## Searching among crystals of space group P3m1 for a given longitudinal speed of sound

Which of 15 crystals of space group P3m1 reaches a longitudinal speed of sound of 7.869 km/s, within 0.200 km/s? To answer this, the longitudinal speed of sound is calculated with r2SCAN+rVV10 in the unnamed plane-wave code, one candidate after another. The mean atomic mass of each candidate is already known and is listed in the table below.

| candidate | mean atomic mass (u) |
|---|---|
| Al3NiPt | 66.94 |
| Cd2TeSe | 107.85 |
| YScInN3 | 48.45 |
| ZnHgSeS | 94.25 |
| YAlInN3 | 45.45 |
| Pb3TeSeS | 143.37 |
| Zn2TeSe | 84.33 |
| YGaInN3 | 52.58 |
| In2AsP | 83.88 |
| Sn3TeSeS | 99.13 |
| In2SbP | 95.59 |
| AlGa5N6 | 38.30 |
| In3As2P | 87.55 |
| CdSn2Se2S | 89.97 |
| Al3As2P | 43.63 |

For crystals of space group P3m1, earlier results indicate that a higher mean atomic mass mostly comes with a lower longitudinal speed of sound. This relation is used to direct the search. For the first candidate, YScInN3, the result is 7.359 km/s. Since this is too low, a crystal with a lower mean atomic mass is taken next: AlGa5N6, with a mean atomic mass of 38.30 u, which gives 7.921 km/s. It follows that this is the crystal being looked for, found after two runs.